Tuning the density of NbSn2Se3S3 (P3m1) by biaxial strain in the (0001) plane

We determine the biaxial strain in the (0001) plane for which the density of NbSn2Se3S3 (P3m1) equals 5.611 g/cm³ within 0.020 g/cm³, and we do so by running PBE+D3(BJ) calculations in GPAW 26.7.0. Our runs are limited to the settings -4.5, -3, -1.5 and 0 %.

We start at 0 % and obtain 5.494 g/cm³. The current value is too low, and stretching a crystal usually lowers its density. The next setting is therefore -1.5 %. It returns 5.604 g/cm³. The result falls within the tolerance, so no further run is needed.